Crystals that contain selenium with a prescribed minimum direct gap

The question is which of 12 crystals that contain selenium has a minimum direct gap of 1.987 eV, within 0.070 eV. The minimum direct gap is calculated with PBEsol+D3 in PySCF, one candidate at a time. Structural relaxation had been carried out separately, with PBE+D3(BJ). The table gives the known mean atomic mass of each candidate.

```
candidate	structure	mean atomic mass (u)
BiSb3Te3Se3	Cm	119.40
In3Se2S	Cm	89.08
As2Se3	C2/m	77.35
Al4Se3S	P3m1	47.11
In4Se3S	P3m1	91.03
In2SeS	P2_1/m	85.17
Al2SeS	R3m	41.25
Ga4Se3S	P3m1	68.48
BiSb3Te2Se4	Pm	114.53
Al2TeSe	P-6m2	65.13
Bi3Te2Se	P3m1	160.19
In4Se3S	Cm	91.03
```

Among crystals that contain selenium, a higher mean atomic mass has mostly come with a smaller minimum direct gap in earlier results, which guides the selection.

For As2Se3, the first candidate, the minimum direct gap comes out as 0.540 eV. This result is too low, so a crystal with a lower mean atomic mass is taken next: Al2SeS, with a mean atomic mass of 41.25 u. It gives 2.293 eV. A straight line through the last two results puts the target at a mean atomic mass of about 47.55 u. Of the crystals left, Al4Se3S comes nearest, at 47.11 u, and gives 2.026 eV. The result meets the target of 1.987 eV within the tolerance, so this is the crystal sought.